Selecting from crystals that contain oxygen by density

There are 12 crystals that contain oxygen to choose from. We want a density of 5.0 g/cm³, with a tolerance of 0.1 g/cm³. MACE computes one candidate at a time with MACE-MPA-0+D3(BJ).

For every candidate, the mean atomic mass is already known. It is listed below.

```
candidate   structure  mean atomic mass (u)
LaTaSiGeO8      I-4m2                 45.71
Mg3Cd2O5         Immm                 37.77
Au2SO4           Fddd                 70.00
Mg2SiGeO6        C2/m                 24.53
Rb2Sn2O3         R-3m                 65.19
TaNbTl2O6      P4/mmm                 77.86
MgZn2O3        Cmc2_1                 33.84
LaYAl2O6          R32                 37.78
LaNbPb2O6        Amm2                 74.22
ZnCdBi4O12         Pm                 66.98
ZnAl2SnO6       P-3m1                 33.40
Ba2TaBiO6      P2_1/c                 76.06
```

For crystals that contain oxygen, mean atomic masses and densities mostly rise together in earlier results. So a higher mean atomic mass points to a higher density. The choice follows this rule.

1. The search begins with Mg2SiGeO6. It gives 4.7 g/cm³.
2. This is too low. So a crystal with a higher mean atomic mass comes next. That is ZnAl2SnO6, with a mean atomic mass of 33.40 u. It gives 5.0 g/cm³.

This crystal fits. The search is complete after two runs.